### Finding the pressure that gives Li2NbBiO6 (R-3) a chosen minimum direct gap

We seek the pressure at which Li2NbBiO6 (R-3) has a minimum direct gap of 1.85 eV, to within 0.01 eV, and determine it with PBE calculations in the unnamed plane-wave code. We are restricted to the settings 0, 2, 4, 6 and 8 GPa, since these are the only ones for which calculations can be run.

We begin at 4 GPa and obtain 1.71 eV. This is too low, and a single run does not tell us in which direction to move, so a second run is made at 2 GPa. It gives 1.64 eV. A straight line through the last two points meets the target at about 8.0 GPa. The nearest available setting, 8 GPa, yields 1.85 eV. The target of 1.85 eV is thus met within the tolerance, and the search ends.